Adjusting the pressure to set the lattice parameter c of K2Na2I2O (I4/mmm)

At which pressure does the lattice parameter c of K2Na2I2O (I4/mmm) reach 15.31 Å, within 0.02 Å? Calculations with SevenNet-l3i5+D3(BJ) in SevenNet answer this. Only a discrete set of settings can be examined here, namely 0, 1, 2 and 4 GPa.

The first run, at 0 GPa, gives 15.53 Å. It helps here to recall that pressure usually shortens the lattice parameters. The value obtained so far is too high, so the next run uses 1 GPa, on the side this indicates, and yields 15.41 Å. Drawing a straight line through the last two results, we expect the target at about 1.8 GPa. The closest setting we can use is 2 GPa. It gives 15.30 Å. This lies within the tolerance of the target, so the search ends after three runs.

For reference, the runs are gathered below in the sequence in which they were performed.

| pressure (GPa) | c (Å) |
|---|---|
| 0 | 15.53 |
| 1 | 15.41 |
| 2 | 15.30 |